At which biaxial strain in the (0001) plane does the density of Si9Sn7 (R3m) reach 4.525 g/cm³, within 0.010 g/cm³? Calculations with PBEsol in VASP 6.6.1 answer this. Calculations can be done for -4.5, -3, -1.5 and 0 % and for no other setting.

The first run, at 0 %, gives 4.333 g/cm³.

So far the result is too low. Since stretching a crystal usually lowers its density, the next run uses -3 %. The result is 4.519 g/cm³. This falls within the tolerance of the target value, 4.525 g/cm³. The search ends after two runs.